At which share of Ni replaced by Pd does the mean nearest-neighbour distance of YAlNi (P-62m) come to 2.7524 Å, within 0.0040 Å? The search answers this with PBEsol calculations in VASP. Calculations are available only at 0, 33.3, 66.7 and 100 %.

The starting point is 0 %. There the value is 2.6632 Å. A value that is too low came from the first run. That run used a setting at the end of the range. The remaining candidates all lie on one side. 33.3 % comes next. The result is 2.6777 Å. The last step brought the value closer but not close enough. The search continues to 66.7 %. The result is 2.7113 Å. The last step went the right way but not far enough. The next run is at 100 %, further on. It gives 2.7500 Å. The target of 2.7524 Å is reached within the tolerance. The search ends after four runs.